# Search over pressure for a target Fermi velocity of HgPbTeSe (P4/mmm)

The aim is to find the pressure at which HgPbTeSe (P4/mmm) has a Fermi velocity of 7.62 ×10⁵ m/s to within 0.07 ×10⁵ m/s. Each run is a PBEsol calculation in CP2K 2026.2. Only 0, 2, 4 and 6 GPa can be used as settings for the runs.

A first calculation at 0 GPa returns 6.58 ×10⁵ m/s. Since the first run, at the extreme setting, came out too low, the search can only move in one direction. 2 GPa comes next and gives 7.07 ×10⁵ m/s. By a linear estimate, the target lies at about 4.2 GPa. The next run uses 4 GPa, the nearest available, and gives 7.49 ×10⁵ m/s. The last step did not go far enough. Continuing in the same direction to 6 GPa yields 7.83 ×10⁵ m/s. Neither 4 GPa nor 6 GPa gives a result within the tolerance, although the target of 7.62 ×10⁵ m/s lies between them and no setting exists in between. The best is 4 GPa, with 7.49 ×10⁵ m/s. A straight line through both results meets the target at roughly 4.8 GPa.